Selecting from crystals of three elements by minimum direct gap

Here the question is which of 9 crystals of three elements reaches a minimum direct gap of 2.3 eV, within 0.1 eV. The candidates are calculated with PBEsol in Elk, one at a time. Before these calculations, the structures had been relaxed with another method, r2SCAN. The following table lists the candidates together with their mean atomic mass, which is already known.

```
candidate,structure,mean atomic mass (u)
AgGaS2,P-4m2,60.43
Mg2CdN2,P-3m1,37.81
Ca2SO,P4/mmm,32.05
HfSnO3,R3m,69.04
Sr2SO,P4/mmm,55.82
Ba2SO,P4/mmm,80.68
Mg2SO,P4/mmm,24.17
CsSnBr3,cubic perovskite,98.27
TaAgO3,R-3c,67.36
```

Earlier results for crystals of three elements show that those with a higher mean atomic mass mostly have a smaller minimum direct gap, and this guides the choice of candidates.

The search starts with Sr2SO, which gives 2.1 eV. That is too low, so the next candidate should have a lower mean atomic mass: Mg2CdN2, at 37.81 u. It gives 0.8 eV. The rule of thumb does not hold for Mg2CdN2, whose result lies further from the target. Clearly more than the mean atomic mass counts here, and we continue. As the value falls short of the target, a crystal with a lower mean atomic mass is chosen next. This is Mg2SO, at 24.17 u, and the result is 3.1 eV. A straight line through the last two results puts the target at a mean atomic mass of about 28.91 u. Of the remaining candidates, Ca2SO comes nearest, with 32.05 u, and gives 2.2 eV. Since the result lies within the tolerance of the target, this is the crystal we were searching for.